### Density of Ti2N (I4_1/amd) as a function of biaxial strain in the (001) plane

Calculations with PET-OMat-S in UPET were used to find the biaxial strain in the (001) plane giving Ti2N (I4_1/amd) a density of 4.96 g/cm³, within 0.02 g/cm³. No runs were possible between or beyond the listed settings, which were -3, -1.5, 0, +1.5 and +3 %.

The search began at 0 %, which gave 4.75 g/cm³.
Because stretching a crystal usually lowers its density and the value so far was too low, the setting −3 % was tried next. It gave 4.97 g/cm³.
With this the target was reached within the tolerance. The search took two runs in total.
Interpolation between the runs put the exact value of 4.96 g/cm³ at about −2.86 %.